The question addressed here is at which pressure the band gap of SiS2 (P3_221) reaches 2.463 eV, within 0.020 eV, and it is answered by r2SCAN+D3(BJ)-ATM calculations in the unnamed code. Calculations are available only at 0, 1.5, 3 and 4.5 GPa, so the answer can be given only in terms of these settings.

The first setting tried is 0 GPa, which gives 2.789 eV. The opening run used a setting at the limit of the range, and its value turned out to be too high. This left only one side of the range open, so the search moved on to 1.5 GPa, where the value was 2.674 eV.

A straight line through the last two runs reaches the target at about 4.3 GPa. The nearest available setting is 4.5 GPa, which gives 2.450 eV. The result is thus within the tolerance, which concludes the search after three runs.